### Matching a wanted band gap within a set of crystals that contain lutetium

Which of 9 crystals that contain lutetium has a band gap of 3.63 eV, within 0.20 eV? The band gap is calculated for one candidate at a time, with r2SCAN+rVV10 in VASP 6.6.1. For each candidate, earlier calculations provide the volume per atom. These values are given in the table.

| candidate | volume per atom (Å³) |
|---|---|
| LaLuO3 (P3m1) | 14.273 |
| LuN (rock salt) | 13.096 |
| LaLuAl2O6 (P-3m1) | 12.296 |
| La3LuS4 (Pm-3m) | 23.849 |
| LiLuRhSb (F-43m) | 17.329 |
| LuIn2Bi2As (P-6m2) | 36.382 |
| Lu2MgIn (Heusler) | 24.424 |
| Lu2Ge2O5 (P-3m1) | 13.938 |
| Lu2MgTa (Heusler) | 23.029 |

We choose candidates using a trend in earlier results for crystals that contain lutetium. In these, the band gap is mostly smaller when the volume per atom is larger.

For Lu2MgTa, the first candidate, the calculated band gap is 0.00 eV. Too low. A crystal with a smaller volume per atom is next. LaLuAl2O6 (P-3m1) has 12.296 Å³ and gives 3.90 eV. A straight line through the last two results puts the target at a volume per atom of about 13.039 Å³. Of the candidates left, LuN comes nearest, with 13.096 Å³. It gives 0.57 eV. The search is complete, and it found nothing. Following the search rule, the wanted crystal should have a volume per atom from 12.296 Å³ to 13.096 Å³. Not one of the untried candidates lies in this span. Over three runs, the closest value was 3.90 eV, for LaLuAl2O6 (P-3m1).